**Determination of the biaxial strain in the (001) plane at which FeC2S2N2 (P-1) attains a target density**

The biaxial strain in the (001) plane at which the density of FeC2S2N2 (P-1) reaches 2.583 g/cm³, within 0.005 g/cm³, was sought by calculations at the rVV10 level with the unnamed code. Runs are available at -1.6, -0.8, 0, +0.8 and +1.6 % only.

Initially, -0.8 % was used, and 2.637 g/cm³ was obtained.

A value that is too high has been obtained up to this point. Since stretching a crystal usually lowers its density, the setting +0.8 % is selected next, and the result is 2.585 g/cm³. This lies within the tolerance, and the search is ended.